The task is to pick from 13 crystals of space group P-6m2 that contain gallium the one whose mean nearest-neighbour distance is 2.8028 Å, to within 0.0300 Å. Each candidate in turn is calculated with PET-OMat-S, using UPET 0.3.1.

The candidates and their known mean atomic mass are as follows.

```
candidate   mean atomic mass (u)
Gd2GaAu2P                 134.86
Ti4ZnGaC2                  43.82
LaGaIn                    107.82
Al2Ga2Ni7                  54.93
Ga6CoCu                    67.60
Cr4GaTlC2                  63.26
MnGa2PbO6                  49.76
AlGaIn2S6                  51.87
Al2GaInO6                  33.45
Y2GaP3                     56.74
Cr4AlGaC2                  41.09
Nd2GaAu2Bi                160.19
TaNbGaCo3                  86.73
```

Earlier results on crystals of space group P-6m2 that contain gallium show mean atomic mass and mean nearest-neighbour distance rising together in most cases. So a higher mean atomic mass points to a larger mean nearest-neighbour distance.

We start with AlGaIn2S6, which gives 2.4626 Å. The result falls short of the target, so a higher mean atomic mass is needed. TaNbGaCo3 has 86.73 u and gives 2.4957 Å. Since the value is too low, the next candidate has a higher mean atomic mass. That is Gd2GaAu2P, with 134.86 u. Its result is 2.7524 Å. The value is too low. Next comes Nd2GaAu2Bi, whose mean atomic mass is higher, at 160.19 u. It gives 2.9159 Å. This search found nothing. The target was 2.8028 Å. Read with the search rule, the results so far put the mean atomic mass of the wanted crystal between 134.86 u and 160.19 u. No remaining candidate has a mean atomic mass in that range. The nearest result was 2.7524 Å, for Gd2GaAu2P.